## Density of MgCu4Sn (F-43m) as a function of strain along [110] under uniaxial stress

The target is a density of 7.484 g/cm³ ± 0.007 g/cm³ for MgCu4Sn (F-43m). The required strain along [110] under uniaxial stress is found from PET-OMat-S runs in UPET. Calculations are available only at -2, -1, 0, +1 and +2 %.

We begin at +2 % and obtain 7.417 g/cm³. The value is too low. Since stretching a crystal usually lowers its density, the next setting is +1 %, which gives 7.448 g/cm³. The linear estimate is about -0.2 %. Its nearest available setting, 0 %, returns 7.483 g/cm³. This satisfies the tolerance, and the search is complete after three runs.